The aim is to find the biaxial strain in the (001) plane at which the strain normal to the plane of TiTaAl6 (Cmmm) reaches -0.39 %, within 0.08 %. Calculations with LDA in GPAW are used. Calculations are available only at -3, -1.5, +1.5 and +3 %.

The run at +3 % comes first and gives -0.66 %. As the value is too low and a crystal that is stretched in a plane usually gets thinner across it, the next run uses -1.5 %. The result is 0.40 %. A straight line through the two latest results meets the target near +1.9 %, so +1.5 % is run next. It gives -0.35 %. With the target of -0.39 % met within tolerance, no further run is needed. The search took three runs.